Calculations with PBEsol (VASP) were run on one candidate after the other to find which of 11 crystals of space group Pm-3m has an elastic constant C12 of 21 GPa, with a tolerance of 3 GPa. Listed below is the mean nearest-neighbour distance for each candidate, as known from earlier calculations.

| candidate | mean nearest-neighbour distance (Å) |
|---|---|
| Y3SnC | 2.6164 |
| Cu3IO | 2.2514 |
| YRh3B | 2.2465 |
| LuRh3B | 2.2322 |
| Lu3MgO | 2.5192 |
| Mn3GaN | 2.0195 |
| La3InC | 2.7970 |
| Sr3BiN | 2.8044 |
| Lu3GaN4 | 2.3125 |
| Hf4C3N | 2.2886 |
| Hf3TaC4 | 2.2789 |

Among crystals of space group Pm-3m, a larger mean nearest-neighbour distance has mostly gone with a lower elastic constant C12 in earlier results, and the choice of candidates follows this trend. First in line is Mn3GaN, yielding 133 GPa. The value lies above the target. The search therefore moves to La3InC, whose mean nearest-neighbour distance of 2.7970 Å is larger, and obtains 35 GPa. Too high. A crystal with a larger mean nearest-neighbour distance is chosen, Sr3BiN (2.8044 Å), and gives 20 GPa. Hence this crystal is the one being looked for, and no further candidates need to be examined.